The question was at which pressure the mean nearest-neighbour distance of TaSbO5 (I4mm) would come to 1.830 Å, with a tolerance of 0.003 Å. Calculations with PET-MAD-S 1.6 in UPET 0.3.1 were used to answer it. Only the settings 0, 5, 10 and 20 GPa were accessible to the calculations.

At 0 GPa, the first calculation gave 1.897 Å.

The result was too high, and it is known that pressure usually brings the atoms closer together. The search therefore moved to 10 GPa, which gave 1.856 Å.

The last two runs, joined by a straight line, pointed to about 16.3 GPa. The next run was therefore made at 20 GPa, the nearest available setting, and gave 1.829 Å.

This was close enough to the target, and we stopped the search at that point.